Search for the biaxial strain in its plane that yields a specified mean nearest-neighbour distance in HfO2 (single layer)

The biaxial strain in its plane at which the mean nearest-neighbour distance of HfO2 (single layer) reaches 2.111 Å, within 0.002 Å, is determined from calculations with PET-MAD-S 1.6 in UPET 0.3.1. The set of settings for which runs are possible is limited to -1.2, 0, +1.2 and +2.4 %.

The first calculation, at -1.2 %, gives 2.087 Å.

The last value was found to be too low. This points to the side of 0 %, because stretching a crystal usually moves its atoms apart, and a value of 2.098 Å was obtained with that setting.

The straight line through the two latest values crosses the target at roughly +1.4 %. Accordingly, +1.2 % is chosen as the nearest available setting, and 2.111 Å is obtained.

This is within the tolerance of the target, 2.111 Å, and the search was ended after three runs.